## Setting the minimum direct gap of CaAlSiH (P3m1) by adjusting the biaxial strain in the (0001) plane

Problem: find the biaxial strain in the (0001) plane for which the minimum direct gap of CaAlSiH (P3m1) is 1.55 eV, within 0.02 eV. Method: calculations with revPBE+D3(BJ), carried out in CP2K. Only the settings -3, -2, -1 and 0 % are available for the runs, so the answer has to be one of these.

At -2 %, the first calculation gives 1.40 eV. The value lies below the target, but from one run we cannot tell which way to move. A run at 0 % gives 1.15 eV. A straight line through the last two runs reaches the target at about -3.2 %. The nearest available setting is -3 %, which gives 1.54 eV. The result at -3 %, 1.54 eV, lies close enough to 1.55 eV. The search ends here.